## Screening crystals of three elements for their bulk modulus

Among 10 crystals of three elements, which one has a bulk modulus of 38.4 GPa to within 4.0 GPa? We calculate the bulk modulus with WC in GPAW, taking one candidate at a time.

Earlier calculations provide the volume per atom of every candidate. These values are collected in the following table.

```
candidate	structure	volume per atom (Å³)
ScNiBi	half-Heusler	19.558
LiSc2Co	Heusler	16.084
Ga4As3P	Amm2	22.380
LaAlGa	P-6m2	23.976
Ba3PbO	Pm-3m	32.133
Mg3ZnO4	Pm-3m	9.487
HfNiGe	half-Heusler	16.290
TiSiO4	F-43m	20.749
Ca3PbO	Pm-3m	22.191
Si2GeSn	P-4m2	24.103
```

To guide the choice, we rely on earlier results for crystals of three elements: in these, a larger volume per atom is mostly found together with a lower bulk modulus. We begin with Si2GeSn, whose bulk modulus comes out at 70.4 GPa. This is too high, so the next candidate should have a larger volume per atom. We take Ba3PbO, with a volume per atom of 32.133 Å³, and obtain 40.4 GPa. With this value inside the tolerance, the search is complete after two runs, and this crystal is the one sought.